The goal is a strain normal to the plane of -0.87 % for Mn2AsP (Pmn2_1), with a tolerance of 0.20 %, and the setting we vary is the biaxial strain in the (001) plane. Each run is a MACE-MPA-0 calculation in MACE. The set of possible runs is limited to -3, -1.5, +1.5 and +3 %.

The first run, at -3 %, gives 1.76 %.
The value so far is too high. We know that a crystal that is stretched in a plane usually gets thinner across it, so the next setting should lie on the side that corrects this. That points to +1.5 %, which gives -0.75 %.
That is within the tolerance, so the search ends here, after two runs.